At which biaxial strain in the (100) plane does the minimum direct gap of KNaMg2As2 (P4mm) reach 0.700 eV, within 0.010 eV? I answer this question with calculations using PBEsol in GPAW 26.7.0. Calculations are available only at the following settings: -1.5, 0, +1.5 and +3 %.

I started the search at 0 %, where the value comes out as 0.974 eV. This is too high. Since one run does not tell me in which direction to move, I made a second run at -1.5 %, which gives 0.982 eV. The last step went the wrong way, so I turned to +3 %, on the other side. This gives 0.706 eV. This meets the target of 0.700 eV within the tolerance, which concludes the search.